Using PET-MAD-S 1.6 in UPET, we look for the biaxial strain in the (001) plane that gives TaCo3Ru3W (P4mm) a strain normal to the plane of 0.887 %, within 0.200 %. Only a discrete set of settings can be examined here, namely -1.5, -0.75, +0.75 and +1.5 %.

The first run, at +0.75 %, gives −0.812 %. The value so far is too low. Since a crystal that is stretched in a plane usually gets thinner across it, the next setting lies on the side that corrects this, and it is −1.5 %. It gives 1.597 %. A linear estimate from the last two runs places the target near −0.84 %. We take the nearest available setting, −0.75 %, and obtain 0.802 %. That is within the tolerance. The answer is −0.75 %, with a value of 0.802 %, found after three runs.

The table below lists every run described above, in the order in which it was made.

```
strain (%)  normal strain (%)
0.75                   −0.812
−1.5                    1.597
−0.75                   0.802
```